There are 11 crystals of three elements to choose from, and the target is a transverse speed of sound of 3.08 km/s, within 0.05 km/s. Each candidate gets its own LDA calculation in Quantum ESPRESSO.

Earlier calculations already give the volume per atom of each candidate, as the table shows.

```
candidate              volume per atom (Å³)
LaSn2Pb (P4/mmm)                      26.61
Hg2SeS (P3m1)                         26.29
Al2SbAs (R3m)                         25.32
BaPb3Se4 (Pm-3m)                      29.30
La4SbAs3 (Pm-3m)                      29.19
Zn4TeSe3 (P-43m)                      22.89
PtIrSi (half-Heusler)                 14.53
NaAgCl2 (P4/mmm)                      19.63
Al4SbAs3 (P-43m)                      23.82
Sc2ZnCd (Heusler)                     18.80
Ti2CN (P4/mmm)                         9.36
```

Among crystals of three elements, a larger volume per atom has mostly gone together with a lower transverse speed of sound in earlier results, and that pattern guides the search. Starting with Al2SbAs, the calculation gives 2.91 km/s. Since the value is below the target, Al4SbAs3 follows, its volume per atom of 23.82 Å³ being smaller. It returns 3.09 km/s. This crystal fits, and the search ends here.